**Dependence of the in-plane stress of ZrN (rock salt) on biaxial strain in the (001) plane**

This section finds the biaxial strain in the (001) plane giving ZrN (rock salt) an in-plane stress of -9.151 GPa, within 2.000 GPa, using PBE calculations in VASP 6.6.1. Calculations are available only at -3, -1.5, +1.5 and +3 %.

The search starts at +1.5 %, which gives 7.899 GPa.

Value so far: too high. Physically, more stretching needs more tensile stress. The search therefore moves to -1.5 %, with the result -9.782 GPa.

That lies within the tolerance, so no further runs are made.

The interpolated setting for exactly -9.151 GPa is about -1.39 %.